The following runs, performed with optB88-vdW in CP2K 2026.2, seek the biaxial strain in the (110) plane that brings the in-plane stress of WSi2 (I4/mmm) to 13.058 GPa, with a tolerance of 2.000 GPa. Calculations are available only at the following settings: -3, -1.5, +1.5 and +3 %.

At -1.5 %, the initial calculation yields -8.756 GPa. So far the result is too low. It is known that more stretching needs more tensile stress. The search therefore moves to +1.5 %, which yields 7.282 GPa. The straight line defined by the last two runs meets the target at approximately +2.6 %. The next run is therefore made at +3 %, the nearest available setting, giving 13.294 GPa. This value meets the target of 13.058 GPa within the tolerance, which concludes the search.